Calculations with PET-OMat-S in UPET 0.3.1, done one candidate at a time, were used to find which of 11 crystals that contain zinc has a mean nearest-neighbour distance of 2.607 Å, within 0.020 Å.

Mean atomic mass is available for all candidates beforehand:

```
candidate              mean atomic mass (u)
MnZnSeS (P3m1)                           58
LaZn3Si2 (P6/mmm)                        65
ZnBeS2 (R3m)                             35
Ta6ZnNi (Pm-3)                          151
TiZnN2 (P3m1)                            35
Zn2Sn3O8 (C2/m)                          47
Zn4SeS3 (Pm)                             55
MgZnO2 (I4_1/amd)                        30
Zn4Be2Se3S3 (Cm)                         51
ZnIn2Te2Se2 (Fmm2)                      101
Zn2CdSe3 (I2_12_12_1)                    80
```

For crystals that contain zinc, previous results show a trend: higher mean atomic mass, mostly larger mean nearest-neighbour distance. The choice of candidates follows it. Starting with TiZnN2, the mean nearest-neighbour distance comes out as 2.000 Å. Since the value is too low, a higher mean atomic mass is needed. ZnIn2Te2Se2, with 101 u, gives 2.604 Å. That is close enough to 2.607 Å to be within the tolerance, so this crystal is the one sought.